The biaxial strain in the (001) plane at which the density of InAs (zinc blende) comes to 5.547 g/cm³, within 0.007 g/cm³, is sought. Calculations were performed with SevenNet-l3i5+D3(BJ) in SevenNet 0.13.0. No settings other than -3, -2, -1 and 0 % were considered in the calculations.

The value obtained in the first run, at 0 %, is 5.504 g/cm³. The next run used -2 %, which gave 5.598 g/cm³. This setting was chosen on the side indicated by physics, since stretching a crystal usually lowers its density and the preceding value was too low.

The last two runs, joined by a straight line, place the target at about -0.9 %. At -1 %, the nearest setting available, 5.549 g/cm³ is obtained. The target 5.547 g/cm³ is thereby reached within the tolerance, and no further runs were made.